We determine the strain along [001] under uniaxial stress at which the mean nearest-neighbour distance of KNaAl2Te4 (I422) reaches 2.823 Å to within 0.004 Å, using r2SCAN calculations performed with the unnamed code. In the present work, only the settings -3, -1.5, 0, +1.5 and +3 % were accessible to calculation.

The first run, at 0 %, gives 2.852 Å. The value obtained so far is too high. Since stretching a crystal usually moves its atoms apart, the next run used -1.5 %, which gave 2.833 Å. The direction was right but the step too small. A run at -3 %, further along, gives 2.815 Å. Although -3 % and -1.5 % are neighbouring settings whose results enclose the target of 2.823 Å, both remain outside the tolerance. The search therefore ends without a match. The closest result, 2.815 Å, belongs to -3 %, and interpolation suggests that the target would be reached at about -2.3 %.

The runs described above are listed below in the order in which they were carried out.

| strain (%) | mean nearest-neighbour distance (Å) |
|---|---|
| 0 | 2.852 |
| -1.5 | 2.833 |
| -3 | 2.815 |